To identify which of 13 crystals of space group Cm reaches a maximum zone-centre phonon frequency without LO shift of 696.0 cm⁻¹ within 30.0 cm⁻¹, the maximum zone-centre phonon frequency without LO shift is calculated candidate by candidate with SevenNet-0 as implemented in SevenNet 0.13.0. Earlier calculations provide the bulk modulus for each candidate, as summarized below.

```
candidate    bulk modulus (GPa)
Al3Ga3In2N8              174.49
Al2Ga3Sb4As               46.46
Mg6Te3SeS2                39.90
Zr4Se3S5                  29.82
Sc2InBN4                  71.97
Al4Sb3As                  52.17
Sn4Se3S5                  28.96
Sc3InO6                  137.69
Sc3NiBC3                 147.61
In2Cd3GeO8               110.44
MnCdSeS                   48.18
AlGaIn2Se6                43.17
W2MoSi3Ge3               180.48
```

For crystals of space group Cm, it is known from earlier results that the maximum zone-centre phonon frequency without LO shift is mostly higher where the bulk modulus is higher. This relation served as a guide in the search. Calculation of Zr4Se3S5 as the first candidate yields 310.1 cm⁻¹. The value is too low, and In2Cd3GeO8, having a higher bulk modulus of 110.44 GPa, is therefore examined. It gives 685.2 cm⁻¹. This crystal is therefore the one that was sought, and the search was concluded after two runs.